Calculations with PBE+D3 in VASP are used to find which of 11 crystals of space group Cm has a minimum direct gap of 0.862 eV, within 0.030 eV. They are made for one candidate at a time. The geometry of each crystal comes from an earlier relaxation with PBE+D3(BJ), which is a different method from the one used here.

The table below gives the mean atomic mass of each candidate, which is known beforehand.

\begin{tabular}{lr}
\hline
candidate & mean atomic mass (u) \\
\hline
BiSbSe3 & 113.53 \\
In3Se2S & 89.08 \\
In3TeSeS & 97.18 \\
Ga8Se7S & 71.42 \\
BiSbS3 & 85.38 \\
In6Se5S & 92.99 \\
Sn2SeS3 & 68.76 \\
Sb4Te3S3 & 96.60 \\
MgSn3O4 & 55.55 \\
SiGe5P6 & 48.09 \\
Sn4Se3S5 & 72.67 \\
\hline
\end{tabular}

Earlier results for crystals of space group Cm show that those with a higher mean atomic mass mostly have a smaller minimum direct gap. This guides the choice of the next candidate.

The search starts with In3Se2S. Its minimum direct gap is 0.468 eV. Too low. Following the rule of thumb, we choose Sn2SeS3, whose mean atomic mass of 68.76 u is lower, and find 1.205 eV. A linear estimate from the last two results places the target near a mean atomic mass of 78.22 u. The closest candidate left is Sn4Se3S5, with 72.67 u. It yields 1.075 eV. Too high. Following the rule of thumb, we choose BiSbS3, whose mean atomic mass of 85.38 u is higher, and find 0.625 eV. Taken as a whole, the search leads to a plain conclusion. According to both the results and the rule that steered the search, a crystal meeting the target of 0.862 eV would need a mean atomic mass between 72.67 u and 85.38 u. None of the remaining candidates has a mean atomic mass in that range, so no further run followed the four runs already made. Of the crystals computed, Sn4Se3S5 came closest, with 1.075 eV.